Searching crystals of three elements for a given minimum direct gap

Among 14 crystals of three elements I want to find one with a minimum direct gap of 3.139 eV, within 0.100 eV. The minimum direct gap is computed with PBE+D4 in CP2K for one candidate after another. Earlier calculations give me the mean nearest-neighbour distance for each candidate, as follows.

```
candidate  structure  mean nearest-neighbour distance (Å)
AlB3P4          Pmm2                                1.910
Al2AsP          P3m1                                2.389
InSbSe3          R3m                                2.777
InAgO2          R-3m                                2.120
Al3AsP2        I-4m2                                2.383
AlB3N4          Pmm2                                1.499
BiAsO4        P2_1/c                                1.837
In5AsP4        I-4m2                                2.572
BaCd2As2       P-3m1                                2.871
CsGaS2          C2/c                                2.638
K3SbS4         I-43m                                2.676
In5AsP4         Imm2                                2.567
Al7GaAs8          Pm                                2.458
KHgBr3          R-3c                                2.910
```

Within crystals of three elements, earlier results point to a trend: the mean nearest-neighbour distance and the minimum direct gap mostly move in opposite directions. I choose the next candidate with this in mind.

Starting with BaCd2As2, I get 0.197 eV.

That is too low, so I turn to a crystal with a smaller mean nearest-neighbour distance: BiAsO4, at 1.837 Å. It gives 3.167 eV.

That meets the target 3.139 eV within the tolerance, so the search ends with this crystal.